Among 8 films that contain arsenic, one with a minimum direct gap of 1.02 eV (tolerance 0.04 eV) is sought. Each candidate is calculated in turn with PBE in GPAW. Known mean nearest-neighbour distances of the candidates, from earlier calculations:

| candidate | crystal structure | film | mean nearest-neighbour distance (Å) |
|---|---|---|---|
| GaInSbAs(100) | Pmm2 | 6.6 Å | 2.645 |
| Li3As(110) | Fm-3m | 6.5 Å | 2.541 |
| Al2BAs3(11-20) | P3m1 | 3.8 Å | 2.210 |
| GaIn2Sb2As(11-20) | P3m1 | 4.5 Å | 2.640 |
| Al4GaAs5(100) | Imm2 | 6.1 Å | 2.470 |
| Al3SbAsP(11-20) | P3m1 | 8.2 Å | 2.446 |
| Ga3In2As5(100) | Imm2 | 6.3 Å | 2.529 |
| Al3AsP2(010) | Imm2 | 11.7 Å | 2.378 |

Among films that contain arsenic, a larger mean nearest-neighbour distance has mostly gone with a smaller minimum direct gap in earlier results, and the choice follows this.

Start with GaInSbAs(100): 0.36 eV.

Below the target, so a smaller mean nearest-neighbour distance is needed: Al3SbAsP(11-20), at 2.446 Å, gives 1.17 eV.

A straight line through the last two results puts the target at a mean nearest-neighbour distance of about 2.483 Å. Nearest among those left is Al4GaAs5(100) (2.470 Å), which gives 0.64 eV.

No remaining candidate lies in the required mean nearest-neighbour distance window of 2.446 Å to 2.470 Å, which follows from the results and the rule that guided the search. The search therefore stops here, after three runs. Closest was Al3SbAsP(11-20), at 1.17 eV.